### Finding the biaxial strain in the (001) plane that gives La3Ti2N3O4 (I-4m2) a target density

Calculations with CHGNet 0.3.0 in the chgnet package are used to find out at which biaxial strain in the (001) plane the density of La3Ti2N3O4 (I-4m2) equals 6.514 g/cm³, to within 0.010 g/cm³. Runs are available only at the following settings: -4.5, -3, -1.5 and 0 %.

The starting point is 0 %, and the result there is 6.346 g/cm³. The current result is too low. Since stretching a crystal usually lowers its density, the next setting is chosen on the side that corrects this, which is −1.5 %. It gives 6.435 g/cm³. A linear estimate from the last two results places the target near −2.8 %. The next run is therefore at −3 %, the closest setting available, and it gives 6.516 g/cm³. With this result inside the tolerance, the workflow stops, having used three runs in total.

The runs discussed so far appear below, listed in the order in which they were made.

| strain (%) | density (g/cm³) |
|---|---|
| 0 | 6.346 |
| −1.5 | 6.435 |
| −3 | 6.516 |